# Determination of the share of Si replaced by Ge at which Si (diamond) attains a specified volume per atom

For Si (diamond), runs with r2SCAN in GPAW were used to locate the share of Si replaced by Ge that gives a volume per atom of 21.41 Å³ ± 0.10 Å³. Calculations are available only at the following settings: 0, 12.5, 50, 75 and 100 %.

The run at 100 %, the first of the series, gives 22.92 Å³.

A value that is too high at the outermost setting leaves only one direction open. This was the outcome of the first run, and the search continued with 50 %, which gave 21.47 Å³.

This is within the tolerance, and the search ends here.